### Screening crystals that contain bromine for a given effective electron mass

An effective electron mass of 0.27 mₑ, within 0.01 mₑ, is the target. The 16 candidates are crystals that contain bromine, and each is calculated individually with LDA in GPAW.

Earlier calculations give the minimum direct gap of every candidate. These values are collected in the table below.

\begin{tabular}{lrr}
\hline
candidate & structure & minimum direct gap (eV) \\
\hline
CsPbBr2F & P4/mmm & 1.398 \\
CsPbBr2Cl & P4/mmm & 1.141 \\
LiInBr4 & Cmmm & 1.452 \\
K4BrCl3 & Pmmm & 4.508 \\
K2BrCl & R-3m & 4.483 \\
Cs2AgBiBr6 & Fm-3m & 2.162 \\
CsPb2Br5 & I4/mcm & 3.073 \\
Ca2AsBr & R-3m & 1.446 \\
In2IBr & Cm & 0.624 \\
RbPbI2Br & Pmmm & 1.924 \\
TlBr & CsCl type & 1.306 \\
Au4BrN & P-43m & 1.022 \\
BiBrO & P4/nmm & 2.225 \\
LiGaBr4 & Cmmm & 1.010 \\
LiAlBr4 & Cmmm & 2.282 \\
BaBr2 & Pnma & 3.895 \\
\hline
\end{tabular}

Earlier results for crystals that contain bromine point to a relation between minimum direct gap and effective electron mass. A larger minimum direct gap mostly comes with a larger effective electron mass. The search is guided by this relation. The first candidate is CsPbBr2Cl. Its effective electron mass comes out as 0.17 mₑ. A result that is too low calls for a larger minimum direct gap. The candidate Cs2AgBiBr6 has 2.162 eV. It yields 0.27 mₑ. The target was 0.27 mₑ, and this result lies within the tolerance. This crystal is therefore the one that was sought.